At what share of Ga replaced by Al does the longitudinal speed of sound of Ga2TeSeS (Cc) come to 3.077 km/s, within 0.020 km/s? Calculations with SevenNet-0 in SevenNet answer this. The computed data cover only the settings 25, 50, 75 and 100 %.

A first calculation at 75 % yields 3.191 km/s.
The value is too high, and one run does not show which way to go, so 25 % is tried next: 2.930 km/s.
By a straight line through the two latest runs, the target lies at about 53 %, so 50 % is next, giving 3.073 km/s.
As this lies within the tolerance, no further runs are needed. The search took three runs.